This section searches for the biaxial strain in the (100) plane that gives NiSi (Pmmn) a mean nearest-neighbour distance of 2.277 Å, with a tolerance of 0.005 Å. All runs use PET-MAD-S 1.6, as implemented in UPET. The available settings are limited to -2.4, -1.2, 0, +1.2 and +2.4 %.

The first run, at 0 %, gives 2.326 Å. So far the value is too high. The next setting, -2.4 %, is chosen on the side indicated by the fact that stretching a crystal usually moves its atoms apart, and it gives 2.276 Å.

The result lies within the tolerance, so the search stops here. Exactly 2.277 Å would require about -2.35 %, as interpolation between the runs shows.